This search looked for the strain along [0001] under uniaxial stress that brought the uniaxial stress of CaH12Br2O6 (P321) to 0.29 GPa, within 0.03 GPa, using PBEsol calculations in VASP. No runs were possible at settings other than -1, -0.5, +0.5 and +1 %.

The starting point was +0.5 %, where the value came out as 0.14 GPa. At this point the result was too low. It is known that more stretching needs more tensile stress, so the search moved to +1 %. This gave 0.28 GPa. Since this lay within the tolerance, the search was complete.